From 12 crystals that contain nitrogen, a crystal with a density of 6.7 g/cm³, within 0.4 g/cm³, is to be found. Candidates are calculated singly with r2SCAN in VASP. Known values of the mean atomic mass for all candidates are as follows.

\begin{tabular}{lrr}
\hline
candidate & structure & mean atomic mass (u) \\
\hline
Y3Sc2GaN6 & P2/m & 42.53 \\
SrCN2 & R-3m & 31.91 \\
TaMoN & I-4m2 & 96.97 \\
TaNbVCN2 & Amm2 & 60.80 \\
Al4P3N & Pm-3m & 26.86 \\
ZrTi2Ta2N5 & R3m & 61.89 \\
Zr8Mo4CN3 & P-3m1 & 72.98 \\
ZrHfTi2N4 & Cccm & 52.68 \\
Ti2SiN & R-3m & 34.46 \\
Ga2AsN & P-4m2 & 57.09 \\
Hf3CrN4 & P4/mmm & 80.44 \\
InB3N4 & P3m1 & 25.41 \\
\hline
\end{tabular}

Among crystals that contain nitrogen, a higher mean atomic mass has mostly been found together with a higher density in earlier calculations, and the search is guided accordingly. For ZrTi2Ta2N5, the first candidate, the density comes out as 9.8 g/cm³. This is too high, so a crystal with a lower mean atomic mass is taken next: Y3Sc2GaN6, with 42.53 u. It gives 5.4 g/cm³. A straight line through the last two results puts the target at a mean atomic mass of about 48.25 u. ZrHfTi2N4 comes nearest among those left (52.68 u) and gives 8.2 g/cm³. The search is recorded as unsuccessful after three runs. The mean atomic mass of the wanted crystal should lie between 42.53 u and 52.68 u, as inferred from the results and the rule that guided the search. Among the untried candidates, none has a mean atomic mass in that range. Of the computed crystals, Y3Sc2GaN6 came closest, at 5.4 g/cm³.